### Which of the crystals that contain carbon has the target shear modulus?

Which of 11 crystals that contain carbon has a shear modulus of 35.74 GPa, within 6.00 GPa? We calculate the shear modulus one candidate at a time with MACE-MPA-0 in MACE.

We already have the formation energy for all candidates from earlier calculations. Here they are:

| candidate | formation energy (eV/atom) |
|---|---|
| Nb6CN2 (P-31c) | -0.744 |
| Nb2V2MoC5 (R-3m) | -0.337 |
| Zr2Ta3C5 (C2/m) | -0.780 |
| TaNb4CN4 (P3m1) | -0.875 |
| Si5GeSnC3 (Cm) | 0.157 |
| Si4Ge3Sn3PbC5 (Pm) | 0.463 |
| TiNb2GeC4 (P3m1) | 0.070 |
| Nb2CrCN2 (P-3m1) | -0.681 |
| Hf2TaC2N (P-3m1) | -1.216 |
| Si5Ge2SnC4 (R3) | 0.251 |
| Ta6MnCoC8 (C2/m) | -0.269 |

Past results for crystals that contain carbon point the way: a higher formation energy has mostly come with a lower shear modulus, and the choice follows from that. Our first calculation is for Zr2Ta3C5 and gives 216.64 GPa. The result is too high, so the next formation energy should be higher. Si4Ge3Sn3PbC5 has 0.463 eV/atom. It gives 33.08 GPa. That matches the target of 35.74 GPa, and the search ends after two runs.